**Selection of crystals of space group R3 by shear modulus**

Among 9 crystals of space group R3, one is sought whose shear modulus equals 11.2 GPa, to within 1.0 GPa. Candidates are calculated one after another with PBEsol, using VASP 6.6.1.

Earlier calculations provide the formation energy of each candidate, as listed in the following table.

| candidate | formation energy (eV/atom) |
|---|---|
| MgHf2ZnO6 | -2.99 |
| NaLiGeTeO6 | -1.67 |
| Al2Ga3InP6 | -0.41 |
| Au6AsPS6 | -0.05 |
| ZnCdSi2O6 | -2.18 |
| Sr3Ga3Si2GeH3 | -0.49 |
| LuScAlInO6 | -2.94 |
| ScIn3O6 | -2.14 |
| NaTiSnBiO6 | -2.07 |

Among crystals of space group R3, previous calculations indicate that a higher formation energy generally accompanies a lower shear modulus. The search is directed accordingly.

1. The first calculation concerns NaLiGeTeO6 and yields a shear modulus of 34.3 GPa.
2. Because this value is above the target, the next calculation concerns Al2Ga3InP6, whose formation energy is higher, at -0.41 eV/atom. It returns 45.0 GPa.
3. For Al2Ga3InP6, the result moved away from the target in spite of the rule of thumb. Evidently the formation energy is not all that matters, and further candidates are considered. Since the value exceeds the target, the search turns to a crystal with a higher formation energy, namely Au6AsPS6 (-0.05 eV/atom). The result is 10.5 GPa.

This crystal thus satisfies the condition of the search, which ends here.